Which pressure gives Si3N4 (P6_3/m) the wanted band gap

For Si3N4 (P6_3/m), the pressure is varied until the band gap reaches 4.560 eV, within 0.010 eV. Each value comes from RPBE in Quantum ESPRESSO. Settings available for runs: 0, 5, 10 and 20 GPa. Intermediate values are not covered.

The search begins at 10 GPa, with a result of 4.453 eV. The result lies below the target. To find the direction, a second run at 20 GPa follows, giving 4.564 eV. That is close enough to the target of 4.560 eV, and no further runs are needed.